Finding the biaxial strain in the (110) plane that gives CdO (zinc blende) its wanted density

Calculations with PBEsol in VASP 6.6.1 tell us at which biaxial strain in the (110) plane the density of CdO (zinc blende) equals 6.49 g/cm³ within 0.01 g/cm³. The available runs use -2, -1, 0, +1 and +2 %, and nothing lies in between.

Starting at 0 %, we find 6.53 g/cm³. So far the value is too high. We know that stretching a crystal usually lowers its density. This points to +1 % as the next setting, and it yields 6.49 g/cm³. This lies within the tolerance, so the search stops after two runs.